The aim is to find which of 13 crystals of space group Pmn2_1 has a mean nearest-neighbour distance of 2.49 Å, to within 0.03 Å. The mean nearest-neighbour distance is calculated for one candidate at a time with PBEsol in SIESTA.

For each candidate, the mean atomic mass is available in advance, as follows.

| candidate | mean atomic mass (u) |
|---|---|
| TiSiSnC | 52 |
| Ga4CdAu | 98 |
| PdPtGe2 | 112 |
| ZrTiN | 51 |
| CrCS | 32 |
| GaInSe2 | 86 |
| VCo2NiSi2 | 47 |
| Pd4SiGe | 88 |
| Cu3PS4 | 44 |
| TiWO5 | 45 |
| ZnBeO2 | 27 |
| AlInS2 | 51 |
| Mg2GaAgS4 | 44 |

Among crystals of space group Pmn2_1, a higher mean atomic mass has mostly gone with a larger mean nearest-neighbour distance in earlier results. This trend is used to choose which candidate to try.

1. First to be calculated is TiWO5, with a mean nearest-neighbour distance of 1.81 Å.
2. Since the result is below the target, PdPtGe2 is chosen next for its higher mean atomic mass of 112 u. Its result is 2.50 Å.

The result is within tolerance of the target, which identifies this as the crystal sought.